Sought is the pressure that brings the volume per atom of MgS (rock salt) to 16.75 Å³, to within 0.09 Å³, as calculated with PBEsol in SIESTA. The setting must be one of 0, 2.5, 5 and 10 GPa, as no other runs are possible.

At 0 GPa, the first run gives 17.74 Å³. Known from physics: pressure lowers the volume per atom. With the current value too high, the search moves to 2.5 GPa and obtains 17.19 Å³. Drawing a straight line through the last two results puts the target at about 4.5 GPa, so 5 GPa is run next and gives 16.73 Å³. Since this lies within the tolerance of the target value, no further runs are needed.

Below is a summary of all runs, kept in the order in which they were performed.

```
pressure (GPa)	volume per atom (Å³)
0	17.74
2.5	17.19
5	16.73
```